The strain along [0001] under uniaxial stress at which HfN (NiAs type) attains a given volume per atom

The strain along [0001] under uniaxial stress is sought at which HfN (NiAs type) has a volume per atom of 11.54 Å³, within 0.01 Å³, using calculations with PBEsol in GPAW. Runs could be performed at -1.2, 0, +1.2 and +2.4 % and at no other settings.

The search starts at +2.4 %, which gives 11.62 Å³. The result is too high, and because stretching a crystal usually gives it more volume, the search moves to +1.2 %, where the value is 11.54 Å³. The search thus ends after two runs, the target of 11.54 Å³ being met within the tolerance.